The objective is to find, among 10 sheets that contain oxygen, a crystal whose electron affinity is 1.37 eV within 0.20 eV. Each candidate is calculated separately with HSE06@PBE in GPAW. Prior to these calculations, all structures were relaxed with PBE+D3(BJ).

The table below lists the band gap of each candidate, as known from earlier calculations.

```
candidate,form,band gap (eV)
BiClO,2 layers,3.667
SrH4O3,2 layers,5.821
Bi2BrClO2,2 layers,3.336
In2Cd2O5,single layer,1.915
LiIO4,single layer,4.672
Nb2O5,single layer,4.817
ZrP2H2O6,single layer,6.421
LaYI2O2,single layer,4.776
Ta2Mo2O11,single layer,4.476
HgSO4,2 layers,3.675
```

Earlier results for sheets that contain oxygen show that those with a larger band gap mostly have a smaller electron affinity. This guides the choice of the next candidate.

Starting with SrH4O3, the calculation yields an electron affinity of 1.86 eV. The result lies above the target, so ZrP2H2O6 is taken next because of its larger band gap of 6.421 eV. It gives 1.47 eV. The search is therefore complete, with this crystal as the result after two runs.